## A wanted mean nearest-neighbour distance for Na2S (antifluorite), reached by changing the pressure

Search over pressure for Na2S (antifluorite). Target mean nearest-neighbour distance: 2.818 Å within 0.007 Å. Each run is a PET-MAD-S 1.6 calculation in UPET. The choice is limited to 0, 1.5, 3 and 6 GPa. Runs at other settings are not possible.

Starting point: 6 GPa. Result: 2.679 Å.

The result is too low. From physics, pressure usually brings the atoms closer together. That points to 3 GPa as the next setting. 3 GPa gives 2.737 Å.

By a straight line through the last two results, the target lies near -1.2 GPa. 0 GPa is the closest setting available. It yields 2.819 Å.

The value is within the tolerance. The target was 2.818 Å. Runs made: three runs.

The runs described so far are collected in the table below, first to last.

| pressure (GPa) | mean nearest-neighbour distance (Å) |
|---|---|
| 6 | 2.679 |
| 3 | 2.737 |
| 0 | 2.819 |